**The band gap of crystals of space group R-3 and a search for a chosen value**

Among 11 crystals of space group R-3, I searched for the one whose band gap is 6.7 eV, with a tolerance of 0.2 eV. I calculated the band gap for each candidate in turn using HSE06@PBE in GPAW. All structures were taken from an earlier relaxation with PBE.

Since the mean atomic mass was already available for all candidates, I collected it in this table.

| candidate | mean atomic mass (u) |
|---|---|
| Y2AlGaO6 | 37.05 |
| HfTeH2O6 | 40.41 |
| Tl6TeO6 | 111.53 |
| KBiO3 | 59.21 |
| LiBiO3 | 52.78 |
| Al2O3 | 20.39 |
| In6WO12 | 56.04 |
| Ba2CdB6O12 | 30.66 |
| NaBiO3 | 55.99 |
| Ba2TaBiS6 | 85.70 |
| MoTe3O12 | 41.92 |

I chose the next candidate based on earlier results for crystals of space group R-3, where a higher mean atomic mass usually comes with a smaller band gap.

My first calculation was for LiBiO3, with a result of 2.4 eV. Because the result was too low, I looked for a lower mean atomic mass and chose Al2O3 at 20.39 u. I got 7.5 eV. Using the last two results for a linear estimate, I expected the target at a mean atomic mass of about 25.47 u. Among the remaining crystals, Ba2CdB6O12 with 30.66 u was the nearest, and its result was 6.0 eV. In the end, the search gave no crystal in the range I needed. My results and the search rule placed the wanted mean atomic mass between 20.39 u and 30.66 u, and none of the candidates still open to me has a value there. The nearest result I obtained belongs to Ba2CdB6O12, with 6.0 eV.